Which of 12 crystals of two elements has a density of 6.893 g/cm³, within 0.400 g/cm³? The density is calculated for one candidate at a time with PBEsol in the unnamed plane-wave code. Known values of mean atomic mass for the candidates are as follows.

| candidate | mean atomic mass (u) |
|---|---|
| CuPt (I4_1/amd) | 129.3 |
| LaAs (rock salt) | 106.9 |
| Al4Ag (I4/mmm) | 43.2 |
| Ti3Pd (Pm-3n) | 62.5 |
| AlAg (NiAs type) | 67.4 |
| Al3Ag5 (Cmmm) | 77.5 |
| Pb3O4 (Pbam) | 97.9 |
| AlAg2 (I4/mmm) | 80.9 |
| Sn2S3 (Pnma) | 66.7 |
| WMo3 (P4/mmm) | 117.9 |
| LiAu2 (CdI2 type) | 133.6 |
| GdCo5 (P6/mmm) | 75.3 |

The choice is guided by earlier results for crystals of two elements, in which the density is mostly higher where the mean atomic mass is higher.

Calculation begins with CuPt, whose density is 16.055 g/cm³. The value is too high. Ti3Pd is calculated next, because its mean atomic mass of 62.5 u is lower. The result is 6.661 g/cm³. This crystal is therefore the one sought, and the search ends.